Which of 11 films with (10-10) faces that contain phosphorus has an ionisation energy of 5.19 eV, within 0.06 eV, is settled here by calculating the candidates one after another with PBE in VASP 6.6.1. Listed in the following table is the band gap of each candidate, as obtained in earlier calculations.

```
candidate,crystal structure,film,band gap (eV)
Mg4PBr5(10-10),P-62m,6.8 Å,2.475
B6As2PN3(10-10),P31m,13.4 Å,0.276
BP(10-10),wurtzite,13.8 Å,0.496
In6Sb3AsP2(10-10),P31m,13.4 Å,0.444
In2AsP(10-10),–,"8 Å, P at the surface",0.982
AlP(10-10),wurtzite,13.5 Å,1.758
NaSrP(10-10),P-62m,6.7 Å,0.364
GaIn5P6(10-10),P31m,18.7 Å,0.977
GaP(10-10),wurtzite,16.8 Å,1.405
InP(10-10),wurtzite,14.6 Å,0.854
Al3Ga3Sb3As2P(10-10),P31m,6.3 Å,0.408
```

For films with (10-10) faces that contain phosphorus, earlier results indicate that a larger band gap usually comes with a higher ionisation energy. The search uses this as a guide.

First, Al3Ga3Sb3As2P(10-10) is calculated, giving an ionisation energy of 5.03 eV.

To bring the value up, the next candidate is BP(10-10), whose band gap is larger at 0.496 eV. The result is 4.95 eV.

The result for BP(10-10) moved away from the target, against the rule of thumb, so band gap is not all that counts. The search continues. Since the value is too low, a crystal with a larger band gap is chosen next. This is InP(10-10), with 0.854 eV, and it gives 5.15 eV.

The tolerance is satisfied, which identifies this crystal as the one the search was looking for.